### The density of ScS (rock salt) as a function of the biaxial strain in the (001) plane

We look for the biaxial strain in the (001) plane that brings the density of ScS (rock salt) to 3.54 g/cm³, with a tolerance of 0.01 g/cm³. The calculations use r2SCAN as implemented in VASP 6.6.1. Runs are only possible at the following settings: -1, 0, +1 and +2 %.

Our first run is at 0 % and gives 3.60 g/cm³. It is well established that stretching a crystal usually lowers its density. With the current value too high, the sensible next choice is +2 %, and it yields 3.48 g/cm³. A linear estimate through the two most recent results points to about +1.0 %. At +1 %, the nearest setting available, we get 3.54 g/cm³. The result falls within the tolerance, which completes the search in three runs.